### Screening crystals of space group P3m1 to match a target maximum zone-centre phonon frequency without LO shift

In this example we had 11 crystals of space group P3m1 and wanted to find one with a maximum zone-centre phonon frequency without LO shift of 278.4 cm⁻¹, within 30.0 cm⁻¹. We calculated the maximum zone-centre phonon frequency without LO shift with PET-OMat-S in UPET 0.3.1, one candidate at a time. We already had the mean atomic mass of all candidates, as shown in the table below.

```
candidate	mean atomic mass (u)
ZnHg2SeS2	101.61
GaInBi2	150.63
YAlB2N4	24.19
InSiCN	42.23
Mg7CdTe2S6	45.63
Cd2SnTeSe2	104.85
LaInS3	69.98
Al3InN4	31.47
CoCuAuSn	109.54
Ni7Pd2Sn3	81.65
ScAlAs2	55.45
```

Among crystals of space group P3m1, a higher mean atomic mass had mostly gone together with a lower maximum zone-centre phonon frequency without LO shift in earlier results. This pattern helped us decide which candidate to try.

The first candidate was ScAlAs2, and its maximum zone-centre phonon frequency without LO shift came out as 318.4 cm⁻¹.

This was too high, so next we chose a crystal with a higher mean atomic mass: Ni7Pd2Sn3, whose mean atomic mass is 81.65 u. It gave 235.8 cm⁻¹.

The last two results defined a straight line, which met the target at a mean atomic mass of about 68.14 u. We chose LaInS3 (69.98 u) as the closest match and obtained 266.0 cm⁻¹.

Since this matched the target of 278.4 cm⁻¹ closely enough, we had found the crystal we wanted.